Problem: find the pressure for which the change in volume per atom of GaP (wurtzite) equals −2.1 % within a tolerance of 0.1 %. Calculations use PBEsol+D4 in the unnamed code. Consider only 0.5, 1, 1.5 and 2 GPa, since runs at any other setting are not possible here.

At 0.5 GPa, the calculation yields −0.6 %. The first value is too high, and it was obtained at an end of the range. Only one direction is left. Setting 1.5 GPa gives −1.6 %. A linear estimate based on the last two runs gives about 2.00 GPa. At 2 GPa, the nearest available setting, the result is −2.1 %. This lies within the tolerance, and the search ends.